The goal is a work function of 4.20 eV for AlCu (R-3m), within 0.01 eV. We change the thickness of a film with (10-10) faces and calculate the work function with PBEsol, using SIESTA. The crystal structures were relaxed beforehand with another method, PBE. Only the settings 4, 4.8, 5.6 and 6.4 Å can be used for the runs.

Run 1 is at 4 Å. We get 4.32 eV. The first setting was at the edge of the range. Its result is too high. The remaining settings all lie on one side of it. Next comes 5.6 Å, which gives 4.26 eV. Right direction, too small a step. We continue to 6.4 Å. The result is 4.20 eV. That meets the target of 4.20 eV. No more runs are needed.